Search of crystals that contain phosphorus for a target density

Objective: identify which of 12 crystals that contain phosphorus has a density of 5.4 g/cm³, within 0.1 g/cm³. The density is calculated with PBEsol in VASP, one candidate at a time.

The candidates and their known mean atomic mass values are as follows.

```
candidate   structure  mean atomic mass (u)
Sr3PN           Pm-3m                    62
Ga2BP3           P3m1                    41
Al4AsP3            Pm                    34
AlGa3P2N2          Pm                    41
Si2GeSnP4         I-4                    46
GaIn4Sb3P2       Imm2                    96
Al3In2P5          R3m                    47
Al5Ga5P2C6       P3m1                    34
TaPO             C2/m                    76
Ni3P         P6_3/mmc                    52
In7P3N4           R3m                    68
GaIn2SbP2        P3m1                    81
```

For crystals that contain phosphorus, earlier results show that those with a higher mean atomic mass mostly have a higher density. The next candidate is chosen on this basis.

The search starts with Sr3PN, which gives 4.1 g/cm³. Since the value falls short of the target, GaIn2SbP2 is chosen next for its higher mean atomic mass of 81 u. Result: 5.1 g/cm³. The last value is too low. Moving to a higher mean atomic mass, the next candidate is GaIn4Sb3P2, with 96 u. It gives 5.4 g/cm³. This crystal meets the target of 5.4 g/cm³ within tolerance. The search ends after three runs.